## Finding a crystal with a chosen elastic constant C44 among crystals of space group I-4

In this example we had 11 crystals of space group I-4 and wanted to find one with an elastic constant C44 of 19.19 GPa, within 2.00 GPa. We calculated the elastic constant C44 with PET-OMat-S in UPET, one candidate at a time.

Before starting, we collected the mean nearest-neighbour distance of every candidate from earlier calculations, as shown in the following table.

| candidate | mean nearest-neighbour distance (Å) |
|---|---|
| InTlCu2S4 | 2.381 |
| Zn2CdHgTe4 | 2.731 |
| Cd4HgTe5 | 2.871 |
| Pd3P | 2.415 |
| CdCuGe2P4 | 2.347 |
| LiBePS4 | 2.129 |
| Na4VO4 | 2.009 |
| Cd2SiSnP4 | 2.387 |
| Be2GeSnAs4 | 2.344 |
| Hf5SiN8 | 1.931 |
| HfGe5N8 | 1.872 |

We used a trend seen in earlier results for crystals of space group I-4: those with a larger mean nearest-neighbour distance mostly had a lower elastic constant C44. This guided which candidate we picked.

1. The search started with Cd2SiSnP4. The calculation gave 45.59 GPa.
2. This was too high, so next we chose a crystal with a larger mean nearest-neighbour distance: Zn2CdHgTe4, whose mean nearest-neighbour distance is 2.731 Å. It gave 23.79 GPa.
3. A straight line through the last two results gave about 2.804 Å for the mean nearest-neighbour distance we needed. The closest candidate still available was Cd4HgTe5, at 2.871 Å, and it gave 18.33 GPa.

This crystal met the target of 19.19 GPa within the tolerance, so we stopped.